Search among crystals of space group P4mm for a prescribed volume per atom

The search covers 9 crystals of space group P4mm, with the aim of finding a volume per atom of 10.40 Å³ (tolerance 0.30 Å³). Candidates were calculated one after another with HSE06 in the unnamed plane-wave code. The mean atomic mass of each candidate, known beforehand, is listed below.

| candidate | mean atomic mass (u) |
|---|---|
| TaVSi2As2 | 72.98 |
| HfTiCN | 63.09 |
| Ti2V2SiGe | 49.72 |
| W2SO5 | 59.97 |
| Ni2Pd2SiGe | 71.82 |
| Al3NiCuIr | 65.90 |
| TiNbCN | 41.70 |
| Zr2Ti2CuAg | 74.93 |
| Nb2V2CN3 | 42.72 |

The choice of candidates relied on earlier results for crystals of space group P4mm, in which the volume per atom is mostly larger where the mean atomic mass is higher.

The first candidate is TaVSi2As2, with a volume per atom of 14.96 Å³. Since the value exceeds the target, W2SO5 was taken next because of its lower mean atomic mass of 59.97 u. The result is 19.16 Å³. The result for W2SO5 moved away from the target, contrary to the rule of thumb, so the mean atomic mass alone does not determine the outcome. The search was continued. Since the value exceeds the target, TiNbCN was taken next because of its lower mean atomic mass of 41.70 u. The result is 10.27 Å³. This crystal is the one sought, and the search ends after three runs.